Target: a minimum direct gap of 2.9 eV ± 0.1 eV, sought among 14 crystals that contain germanium. Each candidate is a separate PBE calculation in GPAW. The candidates and their mean nearest-neighbour distances, as obtained in earlier calculations, are as follows:

| candidate | structure | mean nearest-neighbour distance (Å) |
|---|---|---|
| Si5GeSn2 | Pm | 2.427 |
| GePbTeS | Pmmn | 2.910 |
| ZnGeP2 | Pna2_1 | 2.358 |
| GeSnTeS | Cm | 2.676 |
| Si3Ge | Imm2 | 2.378 |
| Ge3Sn2Te5 | C2/m | 3.024 |
| Cs2GePbBr6 | P4/mmm | 3.089 |
| Si4GePbN8 | F-43m | 1.923 |
| TiGeO3 | P4mm | 1.917 |
| Y2SiGeO7 | Pm | 1.793 |
| CsGeBr3 | R3m | 2.859 |
| Ge3As4 | P-43m | 2.509 |
| Si4GeSn | Imm2 | 2.446 |
| HfZn2GeO6 | R3 | 1.959 |

The choice was guided by earlier results for crystals that contain germanium: where the mean nearest-neighbour distance is larger, the minimum direct gap is mostly smaller. A first calculation for CsGeBr3 returns 1.5 eV. The value is below the target, so ZnGeP2 is chosen for its smaller mean nearest-neighbour distance of 2.358 Å. Its result is 1.1 eV. The rule of thumb fails for ZnGeP2: its result is further from the target than before. Mean nearest-neighbour distance therefore cannot be the only factor, and the search continues. With the result too low, the next choice is Y2SiGeO7, which has a smaller mean nearest-neighbour distance (1.793 Å). The calculation gives 4.2 eV. Draw a straight line through the last two results. It reaches the target near a mean nearest-neighbour distance of 2.030 Å. The closest remaining candidate is HfZn2GeO6 (1.959 Å), and it gives 2.8 eV. HfZn2GeO6 meets the target with 2.8 eV, after four runs.